Question: which of 17 crystals that contain carbon has an elastic constant C44 of 210 GPa, within 7 GPa? The elastic constant C44 is calculated with PBEsol in the unnamed plane-wave code, one candidate at a time. Each candidate's formation energy, taken from earlier calculations:

| candidate | structure | formation energy (eV/atom) |
|---|---|---|
| HfV3CN3 | P4mm | -1.103 |
| ScAuC | P6_3mc | 0.077 |
| Ta3SiC2 | P6_3/mmc | -0.617 |
| HfTi2C3 | I4/mmm | -0.898 |
| MgCoNi2C | P4/mmm | -0.159 |
| Ti2Al3C4 | P6_3/mmc | -0.432 |
| AlWCN | P3m1 | -0.248 |
| TiAlWC | P-3m1 | -0.435 |
| TaAlC2 | R-3m | -0.157 |
| Ti6AlInC2 | P4/mmm | -0.644 |
| TaNbRuC | P-6m2 | -0.411 |
| Si2Ge3C | P3m1 | 0.399 |
| ZrTiC2 | P-3m1 | -0.868 |
| HfTi2C2N | P-3m1 | -1.256 |
| NbWSi2C4 | P3m1 | 0.127 |
| TaCrC2 | R-3m | -0.254 |
| Si2Ge2SnC | P3m1 | 0.266 |

Earlier results for crystals that contain carbon show that a higher formation energy mostly goes with a lower elastic constant C44, which guides the choice.

The search starts with Si2Ge2SnC, which gives 51 GPa. The result is too low. Next comes ZrTiC2, whose formation energy is lower (-0.868 eV/atom). It gives 182 GPa. From the last two results, a straight line points to a formation energy near -1.110 eV/atom. HfV3CN3 is nearest among those left, with -1.103 eV/atom, and gives 123 GPa. Against the rule of thumb, HfV3CN3 lands further from the target. The formation energy alone does not decide the result, and the search continues. To go up, the next choice is HfTi2C2N, whose formation energy of -1.256 eV/atom is lower. It gives 206 GPa. With this result the search has found its crystal, after four runs.